I ask at which pressure the density of TiTa5Ru6 (P2/m) reaches 14.378 g/cm³, within 0.030 g/cm³, and answer this with PET-OMAD-S calculations in UPET 0.3.1. Calculations were feasible at 0, 3, 6 and 12 GPa and at no other setting.

The initial run at 0 GPa gives a value of 14.153 g/cm³. At this point my result was too low. It is known that pressure raises the density, so the next setting I chose was 3 GPa, and it yielded 14.320 g/cm³. The last step helped but did not go far enough. A run further on, at 12 GPa, yields 14.787 g/cm³. The runs at 3 GPa and 12 GPa enclose the target. A run at 6 GPa in between yields 14.481 g/cm³. I could not find a setting that reaches 14.378 g/cm³ within the tolerance. The neighbouring settings 3 GPa and 6 GPa bracket the target, yet both miss it. I report 3 GPa as the closest, at 14.320 g/cm³, and a straight line between the two results crosses the target at roughly 4.1 GPa.